This search looks for the pressure at which the lattice parameter a of Li3Sb (Fm-3m) comes to 6.19 Å, within 0.02 Å. Each run uses PBEsol in Quantum ESPRESSO. Only the values 0, 3, 6 and 9 GPa can be sampled in the calculations.

A first run at 0 GPa yields 6.49 Å. The last value was too high. It is known that pressure usually shortens the lattice parameters. This points to 3 GPa as the next setting. The run gave 6.33 Å. From a straight line through the last two points, the target lies at about 5.6 GPa. The run at 6 GPa gives 6.20 Å. This meets the target of 6.19 Å within the tolerance. The search ends.

All runs described above are listed below in the order they were made.

| pressure (GPa) | a (Å) |
|---|---|
| 0 | 6.49 |
| 3 | 6.33 |
| 6 | 6.20 |